We look for the pressure that brings the density of NiPdGe2 (P2_1/m) to 8.83 g/cm³, allowing a tolerance of 0.03 g/cm³. The calculations use HSE06 in the unnamed code. Calculations are available only at 0, 3, 6 and 12 GPa, so the answer has to be one of these settings.

Starting at 12 GPa, we find 9.44 g/cm³. Because pressure raises the density and the current value is too high, the search moves to 6 GPa. The result there is 9.15 g/cm³.

A straight line through the last two runs reaches the target at about −0.6 GPa. The nearest available setting is 0 GPa, which gives 8.81 g/cm³. Since this is within the tolerance of the target value, the search is complete after three runs.